To find the strain along [1-100] under uniaxial stress that brings the minimum direct gap of Sc3InN4 (R-3m) to 1.557 eV (within 0.005 eV), I ran a series of PBE calculations with CP2K. Only the following settings are available for the runs: 0, +1.2, +2.4 and +3.6 %.

I started at 0 %, which gives 1.654 eV. Too high on the first try, and that try was already at one end of the range. So the remaining candidates all lie on one side, and the next run uses +1.2 %, giving 1.621 eV. The linear estimate through the last two runs is about +3.5 %. Running the nearest setting, +3.6 %, gives 1.560 eV. The result is within the tolerance around the target, which ends the search after three runs.

For reference, here are all the runs described above, in the order they were made:

```
strain (%)  minimum direct gap (eV)
0                             1.654
1.2                           1.621
3.6                           1.560
```